## Exercise: the biaxial strain in the (0001) plane that gives Cs2TiGe3O9 (P6_3/m) a chosen mean nearest-neighbour distance

Problem: for Cs2TiGe3O9 (P6_3/m), which biaxial strain in the (0001) plane brings the mean nearest-neighbour distance to 1.9537 Å within 0.0010 Å? Each trial is a PBE calculation in VASP. Runs are possible only at -1.5, -0.75, 0, +0.75 and +1.5 %.

The first run, at +0.75 %, gives 1.9658 Å. Because stretching a crystal usually moves its atoms apart, a result that is too high calls for 0 % next. It gives 1.9594 Å. A linear estimate gives about -0.67 %. The nearest setting that can be run is -0.75 %. It gives 1.9532 Å. This matches 1.9537 Å within the tolerance, which ends the search.